This page records a search for the biaxial strain in the (001) plane at which the volume per atom of Al3In2As5 (C2) comes to 24.394 Å³, with a tolerance of 0.020 Å³. All runs use PBEsol in VASP. The runs are restricted to -1.5, -1, -0.5 and 0 %. No other settings can be used.

At 0 %, the first value obtained is 24.830 Å³. The current value is too high. It is known that stretching a crystal usually gives it more volume, so -1 % is the sensible next step. The run at -1 % gives 24.546 Å³.

A straight line through the last two runs reaches the target at about -1.54 %. The nearest available setting is -1.5 %, which gives 24.404 Å³. The result lies within the tolerance, which ends the search after three runs.